I looked among 8 films that contain tellurium for an electron affinity of 4.6 eV, within 0.1 eV. The electron affinity was calculated for one candidate after another, with PBEsol in GPAW.

For each candidate, the band gap is already known from earlier calculations. I collect these values in the following table.

```
candidate        crystal structure                    film  band gap (eV)
LaBiTeO2(101)                    –  8 Å, La at the surface          1.206
AlInTeC(11-20)                 R3m                   3.9 Å          1.370
InTe(010)                     C2/m                   6.7 Å          0.146
NaInTe2(101)                I4/mcm                  10.8 Å          0.896
MgCdTe2(110)                 I-42d                  11.4 Å          1.875
Zn2TeO(10-10)                    –   7 Å, O at the surface          1.069
ZnCdTe2(110)                 I-42d                   4.4 Å          2.176
ZnHgTeSe(11-20)               P3m1                   8.6 Å          1.146
```

For films that contain tellurium, earlier results indicate that a larger band gap mostly goes with a smaller value of electron affinity, and I chose the candidates with this in mind.

For the first candidate, Zn2TeO(10-10), the electron affinity is 4.4 eV. The result lies below the target, so the next candidate was NaInTe2(101), with a smaller band gap of 0.896 eV. Its result is 4.1 eV. The rule of thumb failed for NaInTe2(101), whose result moved away from the target. The band gap is not the only factor, so I went on with the search. Since the result is too low, the next candidate has a smaller band gap. I chose InTe(010) (0.146 eV), which gives 4.7 eV. This crystal meets the target of 4.6 eV, and I ended the search here.